This search finds the pressure that brings the elastic constant C11 of NbO (Pm-3m) to 533.1 GPa, with a tolerance of 3.0 GPa. All runs were done with PET-OMAD-S in UPET. Only the settings 0, 1.5, 3 and 6 GPa can be used here, so any value in between has to be judged from these runs.

A first calculation at 0 GPa returns 474.5 GPa. We began at the edge of the range of settings, and the value fell short. The search can only continue on the remaining side, and the next candidate is 3 GPa, giving 503.9 GPa.

A linear estimate from the last two runs puts the target near 6.0 GPa. We run at 6 GPa, the closest available setting, and get 533.7 GPa. This is acceptably close to the target of 533.1 GPa, so the search is complete.